## Tuning the minimum direct gap of LiH (rock salt) by pressure

This search determines the pressure that brings the minimum direct gap of LiH (rock salt) to 2.121 eV, within 0.020 eV. Calculations use LDA and are performed in Quantum ESPRESSO. Runs are available only at the following settings: 0, 5, 10 and 20 GPa.

Run 1, at 0 GPa: 2.539 eV.

The first run used a setting at one end of the available range and gave a value above the target. Only settings on one side remain. The next run uses 10 GPa and gives 2.313 eV.

A straight line through the two most recent results crosses the target at approximately 18.5 GPa. Calculated at 20 GPa: 2.127 eV.

This meets the target within the tolerance, which concludes the search.